This search uses PBE in CP2K 2026.2 to find the share of Si replaced by Sb at which LaTi3Si4 (Pm) reaches a lattice parameter b of 3.882 Å within 0.009 Å. Runs were not possible at arbitrary settings. We could use 0, 6.25, 12.5 and 25 % and no others.

To start, we try 0 %, which gives 3.710 Å. We started at the edge of the range of settings. That result was too low, which left only the settings on one side as candidates. Of these, 12.5 % came next, with a result of 3.831 Å. That was a step the right way, yet too small. The next run is further on, at 25 %, and it yields 3.882 Å. This result meets the target within the tolerance, so we stopped the search at this point.